### Searching among crystals of space group R-3m for a given elastic constant C12

Calculations with PET-MAD-S 1.6, carried out in UPET for one candidate after another, are used to find which of 15 crystals of space group R-3m has an elastic constant C12 of 22.9 GPa within 5.0 GPa.

For every candidate the volume per atom is already known from earlier calculations. The table below collects these values.

```
candidate   volume per atom (Å³)
Sc2Nb2CN3                   11.3
Zn6Bi3As                    25.3
Cs2Rb2PI                    54.3
ScGaN2                      10.3
Li4AgF5                      9.2
HgPbS2                      23.8
YScGa2N4                    11.1
Hf2Nb2CN3                   11.5
Nb3Mo2N5                    10.6
LiAgCl2                     19.3
Ca4GaSb                     33.7
GaInSb2                     25.8
Ti2N                        12.5
Ac4LiHgGe2                  30.4
Zn6Sb3As                    23.5
```

Earlier results for crystals of space group R-3m show that those with a larger volume per atom mostly have a lower elastic constant C12. This trend guides the choice of candidates. The search starts with Ti2N. Its elastic constant C12 is 92.8 GPa. This is too high, so a crystal with a larger volume per atom comes next: Zn6Bi3As, with 25.3 Å³. It gives 44.3 GPa. Drawing a straight line through the last two points, one expects the target at a volume per atom of roughly 30.9 Å³. The nearest remaining crystal is Ac4LiHgGe2, with 30.4 Å³, which yields 39.0 GPa. With the last value too high, Ca4GaSb is taken next, as its volume per atom (33.7 Å³) is larger. The calculation yields 21.3 GPa. That matches the target of 22.9 GPa within the tolerance, so this is the crystal that was looked for.